# Adjusting share of Ge replaced by C to reach a target mean nearest-neighbour distance in Si4Ge3Sn (Pm)

For Si4Ge3Sn (Pm), the share of Ge replaced by C is varied until the mean nearest-neighbour distance comes to 2.169 Å within 0.030 Å, with each run calculated by PBEsol in VASP 6.6.1. Runs are possible only at the following settings: 0, 33.3, 66.7 and 100 %.

At 0 %, the first result is 2.404 Å. Starting from an end setting gave a result that is too high. The search therefore proceeds in the one direction left open, to 66.7 %, where the result is 1.971 Å. Next, 33.3 % is chosen as the setting nearest to 36 %, where a straight line through the last two runs meets the target. It gives 2.180 Å. With this result inside the tolerance, no further runs are needed.